## Effect of biaxial strain in the (0001) plane on the density of Ga4CdSb4Se (R3m)

At which biaxial strain in the (0001) plane does the density of Ga4CdSb4Se (R3m) reach 5.62 g/cm³, within 0.01 g/cm³? Calculations with N12 in VASP answer this. Values are available at -1.6, -0.8, 0, +0.8 and +1.6 %. Other settings have no entries.

The search begins at 0 %, with a result of 5.56 g/cm³. Because stretching a crystal usually lowers its density, a value that is too low calls for a move to -1.6 %. The run with -1.6 % gives 5.69 g/cm³.

A linear estimate places the target at about -0.74 %. So the next run is at -0.8 %, which gives 5.62 g/cm³. The result is within the tolerance, so no further run is needed.